### A worked example: setting the lattice parameter a of CaC2 (I4/mmm) through the pressure

In this example we ask at which pressure the lattice parameter a of CaC2 (I4/mmm) reaches 3.7079 Å, within 0.0100 Å. We answer the question with calculations using PBEsol in Quantum ESPRESSO. In the present case, a calculation can be run at 0, 5, 10 and 15 GPa only.

To begin with, we try 0 GPa, and the result is 3.8178 Å. Our result is too high, and we use what is known to decide the next step. As pressure usually shortens the lattice parameters, the appropriate setting is 5 GPa. With it we obtain 3.7079 Å. The value agrees with the target of 3.7079 Å within the tolerance, which concludes the search after two runs.